Finding the biaxial strain in the (001) plane that gives SiO2 (I-42d) a chosen density

Calculations with rSCAN in VASP are used to find out at which biaxial strain in the (001) plane the density of SiO2 (I-42d) equals 2.274 g/cm³, within 0.006 g/cm³. Only the following settings are available for runs: -1, 0, +1 and +2 %.

The first run, at 0 %, gives 2.236 g/cm³. Because stretching a crystal usually lowers its density, a result that is too low points toward -1 %. Running at -1 %, we obtain 2.273 g/cm³. This result is close enough to the target of 2.274 g/cm³, and we stop here after two runs.